Goal: an elastic constant C12 of 40.2 GPa, within 6.0 GPa. Candidates: 8 crystals of space group R-3m. Method: MACE-MPA-0 in MACE, one candidate per run. Earlier calculations provide the mean nearest-neighbour distance. The table shows it for each candidate.

| candidate | mean nearest-neighbour distance (Å) |
|---|---|
| Ta8C5 | 2.18 |
| Hf3NbC4 | 2.30 |
| MnCoNi6 | 2.43 |
| Zr2TiNb2N5 | 2.22 |
| Mg4CdTe4Se | 2.94 |
| Ni4CuAgSn2 | 2.57 |
| Si5CN8 | 1.81 |
| In2AsP | 2.79 |

Among crystals of space group R-3m, earlier results link mean nearest-neighbour distance and elastic constant C12. A larger mean nearest-neighbour distance mostly means a lower elastic constant C12. We pick candidates on that basis. Zr2TiNb2N5 is calculated first. Its elastic constant C12 is 192.7 GPa. The result is above the target. We pick a crystal with a larger mean nearest-neighbour distance. This is Mg4CdTe4Se, at 2.94 Å. It gives 29.0 GPa. A straight line through the last two results puts the target at a mean nearest-neighbour distance of about 2.89 Å. Of those left, In2AsP comes nearest, with 2.79 Å. It gives 48.7 GPa. Answer: none. After three runs, the wanted mean nearest-neighbour distance should fall between 2.79 Å and 2.94 Å. None of the remaining candidates has a mean nearest-neighbour distance in that interval. The nearest result was In2AsP's, at 48.7 GPa.